I looked for the biaxial strain in the (0001) plane that gives Ba3Sc2HfO9 (P-3m1) a mean nearest-neighbour distance of 2.2459 Å, allowing 0.0008 Å either way. The calculations use r2SCAN in VASP. The available runs cover -1, -0.5, 0, +0.5 and +1 % and nothing in between.

My first calculation is at 0 %. It gives 2.2504 Å.

With the value too high, I used what is known from physics: stretching a crystal usually moves its atoms apart. That pointed me to −1 %, and the run gave 2.2432 Å.

A linear estimate gives about −0.63 %. The nearest available setting is −0.5 %, and there the value is 2.2474 Å.

No available setting hits the target of 2.2459 Å within the tolerance. It lies between the results of −1 % and −0.5 %, which are next to each other. Of these two, −0.5 % comes closest, giving 2.2474 Å. By a straight line between them, the target would be reached at about −0.68 %.